This entry documents a search for the biaxial strain in the plane normal to [001] at which PtS (P4_2/mmc) attains a pressure of −2.51 GPa (tolerance 0.10 GPa), using PBEsol in the unnamed code. Calculations are available only at the following settings: +0.6, +1.2, +1.8, +2.4 and +3 %.

The first run, at +1.8 %, gives −1.88 GPa.

As stretching a crystal lowers the pressure in it, and the value obtained so far was too high, the search continued with +2.4 %. The result was −2.50 GPa. The search therefore ends, having required two runs in total.